Question: at which thickness of a film with (11-20) faces does the band gap of CdS (NiAs type) come to 1.48 eV, within 0.04 eV? I answer it with vdW-DF-cx calculations in VASP. All structures had been relaxed with PBE first. I have no settings other than 3.8, 7.6, 11.5 and 15.3 Å to work with.

Starting point 3.8 Å. Result: 1.84 eV.

I started at one end of the available settings and the value was too high. Every remaining setting lies on one side. With 11.5 Å the value is 1.33 eV.

The results at 3.8 Å and 11.5 Å bracket the target. At 7.6 Å, between them, I get 1.47 eV.

That meets the target of 1.48 eV, and I end the search.